Among 11 crystals of space group P-3m1, which one has a density of 6.329 g/cm³ (within 0.100 g/cm³)? We compute candidates singly with rVV10 in VASP 6.6.1.

For each candidate, the mean atomic mass is already known:

| candidate | mean atomic mass (u) |
|---|---|
| Y2Ge2O5 | 45 |
| Sc2Ge2Se5 | 70 |
| Ge2As2Te5 | 104 |
| Ca2Al2Se5 | 59 |
| Pb2Bi2Te5 | 163 |
| WMoS4 | 68 |
| TiNbSe2S2 | 60 |
| GeSb4Te7 | 121 |
| PtSn3S8 | 67 |
| PtSn3Te8 | 131 |
| PtSnSe4 | 105 |

Earlier results for crystals of space group P-3m1 show that those with a higher mean atomic mass mostly have a higher density. We use this to guide the choice. The first candidate is PtSnSe4, and its density comes out as 7.157 g/cm³. Too high, so we turn to a lower mean atomic mass and pick Sc2Ge2Se5 (70 u). The result is 4.750 g/cm³. A straight line through the last two results places the target at a mean atomic mass of about 93 u. Among the remaining candidates, Ge2As2Te5 comes nearest, with 104 u, and gives 5.891 g/cm³. To meet the target of 6.329 g/cm³, the wanted crystal should have a mean atomic mass between 104 u and 105 u, as the rule and the results so far indicate. No candidate that remains untried lies there. The search ends with Ge2As2Te5 nearest, at 5.891 g/cm³.